## Identifying a crystal with a given ionisation energy among films with (110) faces

Among 8 films with (110) faces, the crystal with an ionisation energy of 8.465 eV, within 0.100 eV, was searched for by calculating candidates individually with LDA in CP2K. Structural relaxation had been performed separately, using PBE, before the properties were calculated.

Values of band gap for each candidate, taken from earlier calculations, are listed below.

| candidate | crystal structure | film | band gap (eV) |
|---|---|---|---|
| Y2Si2O7(110) | C2/m | 16.3 Å | 4.070 |
| ZrGeTe4(110) | Cmc2_1 | 3.8 Å | 1.077 |
| MgZnTe2(110) | Pmc2_1 | 7.8 Å | 2.017 |
| In2SbP(110) | – | 8 Å, Sb at the surface | 0.534 |
| TiO2(110) | – | 10 Å, O at the surface | 1.222 |
| CsRbGeF6(110) | F-43m | 9.5 Å | 5.648 |
| InN(110) | zinc blende | 8.9 Å | 0.411 |
| InP(110) | – | 8 Å, P at the surface | 1.099 |

The selection relied on a trend seen in earlier results for films with (110) faces, in which a larger band gap usually accompanies a higher ionisation energy. The search started with Y2Si2O7(110), yielding 6.668 eV. The result lies below the target. The next candidate, CsRbGeF6(110), has a larger band gap (5.648 eV) and gave 8.424 eV. As the value lies within the tolerance, this is the crystal sought, found after two runs.